Which of the crystals that contain selenium has the formation energy I want?

I had 12 crystals that contain selenium and wanted one with a formation energy of -0.4386 eV/atom, give or take 0.0400 eV/atom. Using LDA in SIESTA, I calculated the formation energy for one candidate after another.

I started from the known mean atomic mass of each candidate:

```
candidate            mean atomic mass (u)
PbBiSbSe4 (R3m)                     122.0
GeSb2Te3Se (R3m)                    111.1
WPbSe4 (P2/m)                       117.8
Al2Ga2In4Se5S3 (Pm)                  71.5
ReSnSe4 (P-6m2)                     103.5
W2Te3Se (C2/m)                      138.2
Zn5Te4Se (Imm2)                      91.6
Zn5TeSe4 (I-4m2)                     77.0
VMoSeS3 (P3m1)                       53.7
Cd3Te2Se (Cm)                       111.9
ZrHgSeO2 (P4/mmm)                    80.6
TaSnSe4 (P-6m2)                     102.6
```

To pick the next candidate, I leaned on a pattern seen in earlier results for crystals that contain selenium: where the mean atomic mass is higher, the formation energy is mostly higher as well. I began with ReSnSe4 and got -0.0170 eV/atom. The result is above the target, so I picked ZrHgSeO2, whose mean atomic mass is lower at 80.6 u. It gives -1.9213 eV/atom. A straight line through the last two results puts the target at a mean atomic mass of about 98.4 u. Of the remaining candidates, TaSnSe4 comes nearest (102.6 u), and it gives -0.4145 eV/atom. So this is the crystal the search was meant to find.